Which of these 15 crystals that contain silicon reaches a longitudinal speed of sound of 6.80 km/s, within 0.20 km/s? We find out by running rigid-ion Morse in LAMMPS on one candidate after another. From earlier calculations we already know the volume per atom of each candidate:

| candidate | volume per atom (Å³) |
|---|---|
| Ti2SiSnO8 (Pmmm) | 10.32 |
| Ba2SiGeO6 (P2_1) | 17.07 |
| Si2SnO6 (C2) | 14.82 |
| SiGe2SnO8 (Imm2) | 9.74 |
| Zn4SiGeSn2O12 (R3) | 10.04 |
| TiSiO4 (Fmmm) | 20.76 |
| MgZn3Si4O12 (C2) | 11.09 |
| SiGeO4 (Cmmm) | 8.87 |
| MgZnSiO4 (C2/m) | 10.58 |
| SiSn3O8 (P2/m) | 11.02 |
| Mg2SiSnO6 (Cc) | 11.01 |
| SiSn3O8 (Immm) | 11.06 |
| TiSiGe2O8 (Cmmm) | 9.39 |
| SiO2 (rutile) | 8.35 |
| Zr2TiSiO8 (Cmm2) | 11.05 |

Earlier results for crystals that contain silicon show that those with a larger volume per atom mostly have a lower longitudinal speed of sound. We use this to guide the choice.

The first candidate, Zn4SiGeSn2O12, comes out at 7.31 km/s.

Above the target, so we choose Mg2SiSnO6, whose volume per atom of 11.01 Å³ is larger, and obtain 6.87 km/s.

This crystal meets the target, and we stop after two runs.